Search among films with (010) faces for a crystal with a set ionisation energy

It is to be found which of 11 films with (010) faces reaches an ionisation energy of 6.4 eV to within 0.1 eV. For this, PBE calculations in CP2K 2026.2 are run on one candidate at a time.

Earlier calculations provide the band gap of every candidate, as shown below.

| candidate | crystal structure | film | band gap (eV) |
|---|---|---|---|
| SrLiSbS3(010) | P2_1/c | 12.4 Å | 1.0 |
| SiO2(010) | Cc | 8.8 Å | 1.6 |
| YScIn2N4(010) | – | 9 Å, Y at the surface | 1.4 |
| KCdCl3(010) | Pnma | 8.1 Å | 3.7 |
| Ge2N2O(010) | Cmc2_1 | 5.8 Å | 1.5 |
| Ca2HF3(010) | – | 7 Å, H at the surface | 4.9 |
| AlGaSe3(010) | Cc | 13.7 Å | 1.4 |
| Ag4GeCS6(010) | Cm | 17.7 Å | 0.8 |
| TiO2(010) | Pbca | 4.6 Å | 3.3 |
| AlGa2P2N(010) | Cm | 5.5 Å | 0.8 |
| Si5Ge(010) | Imm2 | 17.4 Å, H-capped | 0.9 |

Among films with (010) faces, a larger band gap has mostly been found together with a higher ionisation energy in earlier results. The choice of the next candidate is guided by this.

A first calculation was made for KCdCl3(010), giving 7.2 eV. The last result lies above the target, which points to a crystal with a smaller band gap. TiO2(010), at 3.3 eV, produces 8.1 eV. Contrary to the rule of thumb, TiO2(010) gave a value further from the target, which shows that the band gap does not decide the matter alone. The search was then continued. Since the result was too high, Ge2N2O(010) was chosen next for its smaller band gap of 1.5 eV. A value of 6.3 eV was obtained. With this result, the crystal sought is identified, and the search is stopped.